### Strain along [001] under uniaxial stress required for a chosen volume per atom in SiC (zinc blende)

Target: a volume per atom of 10.379 Å³ for SiC (zinc blende), to within 0.008 Å³, by varying the strain along [001] under uniaxial stress. Calculations were done with r2SCAN in VASP 6.6.1. The settings open to us are limited to -1, 0, +1 and +2 %.

At 0 % the result is 10.326 Å³.

The value so far is too low. Since stretching a crystal usually gives it more volume, the next run uses +1 %, which gives 10.380 Å³.

That falls within the tolerance, which ends the search after two runs.